## Selecting crystals that contain nickel by Debye temperature

This entry searches 11 crystals that contain nickel for a Debye temperature of 300 K within 10 K. Each candidate is calculated in turn with PBEsol in the unnamed code.

Candidates listed with their known mean atomic mass:

```
candidate,mean atomic mass (u)
NiPdSi2 (Pmn2_1),55
Co2Ni5Pt (I4/mmm),76
Ta2Ni3 (P4/nmm),108
Ni3Pt (Cu3Au type),93
LaNiBi (half-Heusler),136
NbAl5Ni4 (P4/mmm),46
SrTaNiAs2 (I-4m2),95
Ni2SnBi (P-6m2),111
Al2Ni3Cu3 (P-4m2),53
TiNiSi (half-Heusler),45
In2Ni3Sb (P6/mmm),88
```

The candidates are crystals that contain nickel. Earlier results for crystals that contain nickel indicate that a higher mean atomic mass mostly comes with a lower Debye temperature, and this guides which candidate is tried.

1. The search begins with SrTaNiAs2, whose Debye temperature comes out at 231 K.
2. This is too low, so a crystal with a lower mean atomic mass is next: Co2Ni5Pt, with 76 u. It gives 472 K.
3. A straight line through the last two results puts the target at a mean atomic mass of about 90 u. In2Ni3Sb comes nearest among those left (88 u) and gives 306 K.

The search stops here, since this crystal meets the target. Total: three runs.